Search over biaxial strain in the (001) plane for a set mean nearest-neighbour distance of ZnAg2GeS4 (I-4)

The question is which biaxial strain in the (001) plane brings the mean nearest-neighbour distance of ZnAg2GeS4 (I-4) to 2.302 Å, within 0.001 Å. Calculations with LDA in GPAW 26.7.0 answer it. The set of possible settings is limited to -1.5, -0.75, 0, +0.75 and +1.5 %.

At 0 %, the first result is 2.299 Å. So far the result is too low. Since stretching a crystal usually moves its atoms apart, the next setting is +1.5 %. It gave 2.305 Å. The linear estimate from the last two runs is about +0.75 %. The closest setting on offer is +0.75 %. The result is 2.302 Å. The search is done. The setting +0.75 % gives 2.302 Å, which meets the target.